The task is to find, among 11 crystals that contain lithium, one with a bulk modulus within 4 GPa of 122 GPa. Each candidate requires a separate MACE-MPA-0+D3(BJ) calculation in MACE. Known formation energy of the candidates (earlier calculations):

```
candidate          formation energy (eV/atom)
LiAgS (Cmcm)                          -0.6919
Li2SnTeO6 (R3)                        -1.8142
NaLiN2O6 (R-3)                        -1.1928
Li2PdH4 (I4/mmm)                      -0.3830
CsLiTa2O6 (Fm-3m)                     -2.6518
Li2TaNbO6 (R3)                        -2.7637
LiInI2Br2 (P2/m)                      -1.2182
CaLiSnHO4 (P2_1)                      -2.1471
NaLiTa2O6 (R3)                        -2.8721
Li6AsPO8 (Pm)                         -2.3709
Li2Mg2CO (R3m)                        -0.8082
```

In earlier results for crystals that contain lithium, the bulk modulus mostly falls as the formation energy rises: a higher formation energy goes with a lower bulk modulus. The candidates are chosen accordingly. Starting with LiAgS, the calculated bulk modulus is 30 GPa. The value is below the target, which calls for a lower formation energy. CaLiSnHO4, at -2.1471 eV/atom, gives 73 GPa. Too low. Next: NaLiTa2O6, with a lower formation energy (-2.8721 eV/atom). Result: 124 GPa. The tolerance is met, and this crystal is the one looked for. The search took three runs.